Locating the biaxial strain in the (001) plane at which SiGe (zinc blende) attains a given volume per atom

Using PBE in CP2K 2026.2, we determined the biaxial strain in the (001) plane required for the volume per atom of SiGe (zinc blende) to equal 22.020 Å³ within 0.040 Å³. Runs are available at -1.5, -0.75, 0, +0.75 and +1.5 % and at no other settings.

The search started at -0.75 %, where the value obtained was 21.823 Å³.
The current result was too low, and given that stretching a crystal usually gives it more volume, the appropriate next setting was 0 %. This run returned 22.040 Å³.
With this value inside the tolerance, the search was concluded.
By interpolation, the precise value of 22.020 Å³ corresponds to about -0.069 %.